At which biaxial strain in the (100) plane does the density of BaTiO3 (P4mm) equal 5.755 g/cm³, within 0.010 g/cm³? Calculations with PBE in SIESTA 5.4.2 settle it. The search is limited to -1.5, -0.75, 0, +0.75 and +1.5 %. Runs cannot be made at any other setting.

First run: at 0 %, the value is 5.811 g/cm³. So far the result is too high. Since stretching a crystal usually lowers its density, the search moves to +1.5 %. That run gives 5.696 g/cm³. A straight line through the last two runs reaches the target at about +0.73 %. The nearest available setting is +0.75 %. It gives 5.753 g/cm³. The result meets the target of 5.755 g/cm³ within the tolerance. The search stops after three runs.

This table repeats each run described above. The rows keep the original order.

```
strain (%)  density (g/cm³)
0                     5.811
1.5                   5.696
0.75                  5.753
```